The study seeks the strain along [0001] under uniaxial stress at which Hf4TiC2N3 (R3m) has a uniaxial stress of 6.89 GPa, within 0.70 GPa. We run r2SCAN in VASP to find it. Runs are available at -1.5, -0.75, +0.75 and +1.5 % and at no other setting.

The first run, at +0.75 %, gives 3.31 GPa.

It is known that more stretching needs more tensile stress. As the present result is too low, the search continues with +1.5 % and finds 6.66 GPa. The value is close enough to the target, so the search concludes after two runs.